Finding a crystal with a chosen formation energy among crystals that contain gallium

The aim is to find, among 12 crystals that contain gallium, one whose formation energy comes to −0.21 eV/atom, within 0.04 eV/atom. I ran PBE in SIESTA 5.4.2 for one candidate at a time.

Here are the candidates with their volume per atom, as found in earlier calculations:

| candidate | volume per atom (Å³) |
|---|---|
| GaInSbAs3 (P3m1) | 29.149 |
| Hf4ZnAl2Ga4Ag (P-1) | 17.316 |
| GaCd2AgO4 (P2/m) | 12.945 |
| Zn4GaAgOs2 (R-3m) | 14.546 |
| Mg3Ga2Pt3 (Pmm2) | 16.540 |
| AlGa2Sb2As (Imm2) | 28.278 |
| Lu2GaPt8Sb (R3m) | 18.329 |
| AlGaSbP (Pmm2) | 25.555 |
| Ga3InSb2P2 (R3m) | 27.202 |
| ScGa2InO6 (P3m1) | 12.050 |
| LiGaSeS (I2_12_12_1) | 22.347 |
| GaIn7 (Cmmm) | 26.860 |

For crystals that contain gallium, the earlier data suggest a pattern: the volume per atom and the formation energy mostly rise together. So when I needed a higher formation energy, I looked at candidates with a larger volume per atom.

The first candidate was Lu2GaPt8Sb. Its formation energy came out as −0.68 eV/atom.

The value lies below the target, so I went on to LiGaSeS, whose volume per atom is larger (22.347 Å³). It gave −1.05 eV/atom.

Against the rule of thumb, LiGaSeS took the value further from the target. The volume per atom evidently does not decide everything, but I continued the search. Since the result was too low, the next candidate needed a larger volume per atom. I chose GaInSbAs3, with 29.149 Å³, and got −0.01 eV/atom.

A linear estimate from the last two results points to a volume per atom of about 27.841 Å³. Among those left, AlGa2Sb2As with 28.278 Å³ comes closest, and its result was −0.23 eV/atom.

This crystal is the one I was looking for, so the search ends here.